Search over biaxial strain in the (0001) plane for a target band gap of MgAl2SiO6 (P-3m1)

It is to be determined at which biaxial strain in the (0001) plane the band gap of MgAl2SiO6 (P-3m1) is 3.825 eV, with a tolerance of 0.100 eV. r2SCAN0 calculations in VASP are used for this. The crystal structures had been relaxed with PBE+D3(BJ) before these calculations were made. The choice of setting is confined to -3, -1.5, 0, +1.5 and +3 %, as runs cannot be performed anywhere else.

A first run was made at 0 %, giving 4.356 eV.

As the value is too high and the direction could not yet be judged, a second run was carried out at -1.5 %. A value of 4.856 eV was obtained.

A straight line through the last two runs reaches the target at about +1.6 %. The nearest available setting, +1.5 %, was run next and gave 3.866 eV.

The value is accepted, since it falls within the tolerance of the target. The search ends after three runs.